This entry determines, by calculations with PBE in the unnamed plane-wave code, the share of N replaced by P that brings the volume per atom of BN (wurtzite) to 6.79 Å³ within 0.40 Å³. Results can be obtained at 0, 33.3, 66.7, 83.3 and 100 % and at no other setting.

A first run at 83.3 % gives 10.68 Å³.

Since the result is too high and its trend with the setting is not yet known, a further run follows at 33.3 %, with 7.75 Å³.

Further along in the same direction, at 0 %, the result is 5.97 Å³.

The target of 6.79 Å³ lies between the results for 0 % and 33.3 %, which are neighbouring settings, but neither falls within the tolerance. The closer of the two is 0 %, at 5.97 Å³. A linear interpolation between them reaches the target at about 15 %.

All runs are summarised in the table below, in chronological order.

```
share replaced (%)  volume per atom (Å³)
83.3                               10.68
33.3                                7.75
0                                   5.97
```